A chosen lattice parameter a for VCoSi (half-Heusler), reached by varying the share of V replaced by Mo

The target for VCoSi (half-Heusler) is a lattice parameter a of 5.4526 Å, within 0.0060 Å. The setting to find is the share of V replaced by Mo, and PET-OMat-S calculations in UPET 0.3.1 are used for it. Calculations can be done at 0, 25, 50, 75 and 100 % and at no other setting.

The first run, at 50 %, gives 5.4828 Å.

That is too high. One run alone does not tell which way to go, so the next is at 75 %. It gives 5.5128 Å.

Drawing a straight line through the last two results gives roughly 25 %. The nearest setting we can use is 25 %, and it gives 5.4534 Å.

Good enough. The search is finished.